### Progress report: searching crystals that contain nitrogen for a chosen formation energy

This search covers 11 crystals that contain nitrogen. The aim is a formation energy of -0.636 eV/atom, with a tolerance of 0.060 eV/atom, and the formation energy is computed with PET-MAD-S 1.6+D3(BJ) in UPET 0.3.1 for one candidate at a time.

The table below lists the mean nearest-neighbour distance of each candidate, taken from earlier calculations.

<table>
<tr><th>candidate</th><th>mean nearest-neighbour distance (Å)</th></tr>
<tr><td>Al2GaBN4 (Cm)</td><td>1.74</td></tr>
<tr><td>Sc3Al4InN8 (R-3m)</td><td>2.10</td></tr>
<tr><td>ScGaIn2N4 (P1)</td><td>2.03</td></tr>
<tr><td>ScGaN2 (R-3m)</td><td>2.15</td></tr>
<tr><td>Y2Sc5N7 (C2/m)</td><td>2.23</td></tr>
<tr><td>YSc4AlN6 (Pm)</td><td>2.17</td></tr>
<tr><td>Sc2AlGaIn2N6 (Pmm2)</td><td>2.13</td></tr>
<tr><td>Sc5Ga2InN8 (P1)</td><td>2.03</td></tr>
<tr><td>AlIn2BN4 (I-4)</td><td>1.78</td></tr>
<tr><td>YAlGa2N4 (Pm)</td><td>1.94</td></tr>
<tr><td>YGaIn2N4 (Cm)</td><td>2.06</td></tr>
</table>

We let earlier results guide the search. For crystals that contain nitrogen, those with a larger mean nearest-neighbour distance have mostly shown a lower formation energy.

For the first candidate, ScGaIn2N4, the result is -0.697 eV/atom.

This falls short of the target. A candidate with a smaller mean nearest-neighbour distance is needed, and YAlGa2N4, with a mean nearest-neighbour distance of 1.94 Å, gives -1.083 eV/atom.

Here the rule of thumb fails. YAlGa2N4 moves away from the target, so more than the mean nearest-neighbour distance matters. Since the value is too low, we picked AlIn2BN4, which has a smaller mean nearest-neighbour distance of 1.78 Å. The result is -0.639 eV/atom.

This is within the tolerance, so this crystal is the one sought.